This record addresses the following question: at which biaxial strain in the (111) plane does the strain normal to the plane of K2NaAlF6 (Fm-3m) reach 0.7 %, within 0.2 %? The answer is determined by calculations with PBEsol in the unnamed code. The search is restricted to the computed settings, namely -2, -1, +1 and +2 %.

Starting at −2 %, the value obtained is 1.6 %. As a crystal that is stretched in a plane usually gets thinner across it, and the value obtained so far was too high, the search continued with +1 %. The result was −0.7 %.

A straight line through the last two runs reaches the target at about −0.8 %. The nearest available setting is −1 %, which gives 0.8 %. The search therefore ends, having required three runs in total.

The table below summarises the runs described above, listed in the sequence in which they were made.

| strain (%) | normal strain (%) |
|---|---|
| −2 | 1.6 |
| 1 | −0.7 |
| −1 | 0.8 |